Sought: a crystal among 9 crystals of space group Pm with a bulk modulus of 135 GPa, to within 5 GPa. Calculations use PET-OMat-S in UPET, one candidate after another. Earlier calculations give the mean nearest-neighbour distance of each candidate, as listed below.

```
candidate	mean nearest-neighbour distance (Å)
Cu2Ag3PdSn2	2.810
ScAl2GaN4	1.927
CoNi2Si2Ge	2.351
Al3In9S14	2.518
VPdSiGe	2.492
Fe3Co4Pd	2.438
AgAuPdSn	2.854
AlGaAsN	2.081
Y4AlGaSb6	2.871
```

For crystals of space group Pm, earlier results show that the bulk modulus is mostly lower when the mean nearest-neighbour distance is larger, so the next candidate is chosen with that in mind.

Calculated first, CoNi2Si2Ge gives a bulk modulus of 167 GPa. That lies above the target. Choosing a larger mean nearest-neighbour distance leads to Al3In9S14, at 2.518 Å, which gives 32 GPa. A linear estimate puts the target near a mean nearest-neighbour distance of 2.391 Å, so Fe3Co4Pd, the nearest remaining at 2.438 Å, comes next. The result is 180 GPa. Linear estimate from the last two results: a mean nearest-neighbour distance of about 2.462 Å. The closest remaining candidate is VPdSiGe, at 2.492 Å, giving 137 GPa. Its result matches the target of 135 GPa within the tolerance, and the search stops after four runs.